A search among crystals of four elements for a given minimum direct gap

This search looks among 11 crystals of four elements for one with a minimum direct gap of 1.14 eV, within 0.10 eV. Candidates are calculated one by one with PBEsol in GPAW.

Earlier calculations give the volume per atom of each candidate. The table lists these values.

| candidate | volume per atom (Å³) |
|---|---|
| AlIn2Cu3O6 (C2/m) | 12.379 |
| CdPbSb4O12 (P-31m) | 13.668 |
| SrZrAl2O6 (I-42m) | 10.151 |
| KScHf2O6 (I-42m) | 12.553 |
| Na4TiSiF12 (R-3m) | 12.533 |
| ZnCd4SeS4 (Cm) | 24.026 |
| Sr2NbBiO6 (I4/m) | 14.573 |
| Cd2Pb2Te3Se (P3m1) | 37.496 |
| CdCu2SiTe4 (I-42m) | 27.225 |
| BaZrAl2O6 (I-42m) | 10.735 |
| CsGeI2Cl (Pmm2) | 37.581 |

Earlier results for crystals of four elements show a trend. Those with a larger volume per atom mostly have a smaller minimum direct gap. We use this to guide the choice.

The first candidate is CdCu2SiTe4. Its minimum direct gap comes out at 0.39 eV. The value falls short of the target. ZnCd4SeS4, whose volume per atom is smaller at 24.026 Å³, is calculated next. It gives 0.92 eV. Too low. A crystal with a smaller volume per atom is next. Sr2NbBiO6 has 14.573 Å³ and gives 2.06 eV. The screening stops here with no hit. By the guiding rule and the data so far, the volume per atom of the wanted crystal should lie between 14.573 Å³ and 24.026 Å³. Among the untried candidates, none has a volume per atom in this window. The closest value came from ZnCd4SeS4: 0.92 eV.